## Which of the point defects in crystals that contain tellurium has the change in volume per atom we need

The question for this entry: which of 8 point defects in crystals that contain tellurium has a change in volume per atom of -1.564 %, within 0.200 %? We calculate the change in volume per atom with BEEF-vdW in VASP 6.6.1, one candidate at a time.

Earlier calculations give the distance to the site's neighbours for each candidate, as listed below.

```
candidate  crystal structure                      defect  mean distance to neighbours (Å)
Hf3Te2                I4/mmm   I-doped, cell of 25 atoms                             3.04
ScTe               NiAs type  In-doped, cell of 36 atoms                             3.15
HfTe2              CdI2 type  La-doped, cell of 27 atoms                             3.15
As2Te3                  C2/m                    8.33% Bi                             3.00
PdTe               NiAs type   S-doped, cell of 32 atoms                             2.74
Zr3Te2                I4/mmm  Br-doped, cell of 25 atoms                             2.91
SiTe2              CdI2 type                    5.56% Au                             2.82
ZnTe             zinc blende  Be-doped, cell of 32 atoms                             2.51
```

Earlier results tell us that for point defects in crystals that contain tellurium, the change in volume per atom is mostly larger when the distance to the site's neighbours is larger. That guides the choice here.

For Br-doped Zr3Te2, the first candidate, the change in volume per atom is -0.498 %. That is too high, so next we take a crystal with a smaller distance to the site's neighbours: SiTe2 with 5.56% Au, whose distance to the site's neighbours is 2.82 Å. It gives 0.151 %. The value for SiTe2 with 5.56% Au moved the wrong way, which shows that the distance to the site's neighbours is not the whole story. We keep going. To bring the value down we choose a smaller distance to the site's neighbours: S-doped PdTe has 2.74 Å and gives -1.495 %. That is close enough to -1.564 %, and this crystal is the one we were after.